Selecting from films that contain sulfur by minimum direct gap

The aim is to find, among 8 films that contain sulfur, a crystal whose minimum direct gap is 3.90 eV to within 0.08 eV. The minimum direct gap was computed with PBE+D4 in CP2K 2026.2, one candidate at a time. The following table lists the mean nearest-neighbour distance of each candidate, taken from earlier calculations.

| candidate | crystal structure | film | mean nearest-neighbour distance (Å) |
|---|---|---|---|
| Li2In2S3O(11-20) | – | 8 Å, O at the surface | 2.21 |
| CaSO4(110) | F-43m | 9.0 Å | 1.61 |
| Li4SeS(11-20) | R-3m | 8.3 Å | 2.43 |
| Li2In2TeS3(11-20) | – | 8 Å, Te at the surface | 2.49 |
| Cd3Se2S(110) | – | 13 Å, S at the surface | 2.58 |
| Cd2HgSeS2(11-20) | P3m1 | 8.4 Å | 2.53 |
| LiInS2(11-20) | – | 8 Å, S at the surface | 2.45 |
| Li2In2SeS3(11-20) | – | 8 Å, Se at the surface | 2.48 |

Among films that contain sulfur, a larger mean nearest-neighbour distance mostly goes with a smaller minimum direct gap, according to earlier results. This guides which candidate to try next.

Starting with Li2In2SeS3(11-20), we obtain a minimum direct gap of 2.25 eV. The result falls short of the target, which points to a crystal with a smaller mean nearest-neighbour distance. For Li2In2S3O(11-20), with 2.21 Å, the value is 2.28 eV. The value lies below the target. A crystal with a smaller mean nearest-neighbour distance is therefore next: CaSO4(110), whose mean nearest-neighbour distance is 1.61 Å. It gives 3.95 eV. That matches the target of 3.90 eV, so this is the crystal sought, found after three runs.